At what pressure does the product of resistivity and mean free path of ScS (rock salt) come to 8.367 ×10⁻¹⁶ Ω m², within 0.010 ×10⁻¹⁶ Ω m²? I answered this with PBEsol calculations in the unnamed code. It should be said that runs could only be carried out at 0, 2, 4 and 8 GPa, and no intermediate settings were considered.

The search began with a run at 4 GPa, giving 8.278 ×10⁻¹⁶ Ω m².
This is too low, and one run does not show which way to go, so a second run was made at 8 GPa. It gives 8.180 ×10⁻¹⁶ Ω m².
A straight line through the last two runs reaches the target at about 0.4 GPa. The nearest available setting is 0 GPa, which gives 8.412 ×10⁻¹⁶ Ω m².
A linear estimate based on the last two runs gives about 1.6 GPa. The nearest available setting is 2 GPa, and there the result is 8.362 ×10⁻¹⁶ Ω m².
This lies close enough to the target of 8.367 ×10⁻¹⁶ Ω m², and the search was therefore stopped after four runs.

All the calculations mentioned so far are collected in the table below, in chronological order.

```
pressure (GPa)  resistivity × mean free path (×10⁻¹⁶ Ω m²)
4                                                    8.278
8                                                    8.180
0                                                    8.412
2                                                    8.362
```